## Selecting from crystals of space group Pa-3 by density

Which of 11 crystals of space group Pa-3 has a density of 3.417 g/cm³, within 0.100 g/cm³? We answer this one candidate at a time. Each calculation uses PET-OMat-S+D3(BJ) in UPET. Below, each candidate appears with its known mean atomic mass.

```
candidate  mean atomic mass (u)
InHO2                     36.96
AlAs                      50.95
ScHO2                     19.49
LuHO2                     51.99
ZnN2O6                    21.04
SiS2                      30.74
SrTe2                    114.27
GaAs                      72.32
MgF2                      20.77
ZnO2                      32.46
MgTe2                     93.17
```

The choice rests on earlier results for crystals of space group Pa-3. There, a higher mean atomic mass mostly comes with a higher density.

The first candidate is SrTe2. Its density comes out as 4.772 g/cm³. Too high. The next candidate needs a lower mean atomic mass. We take MgTe2, at 93.17 u. The result is 5.455 g/cm³. This result of MgTe2 runs against the guide. So the mean atomic mass is not the only thing that counts. We go on with the search. To lower the result, the next candidate needed a lower mean atomic mass. LuHO2, with 51.99 u, gave 8.714 g/cm³. LuHO2 did not behave as expected. Its value moved away from the target. The mean atomic mass alone does not decide the result. We continue. Since the value is too high, a lower mean atomic mass is needed. MgF2 has 20.77 u and gives 3.368 g/cm³. That is the crystal we wanted. The search took four runs.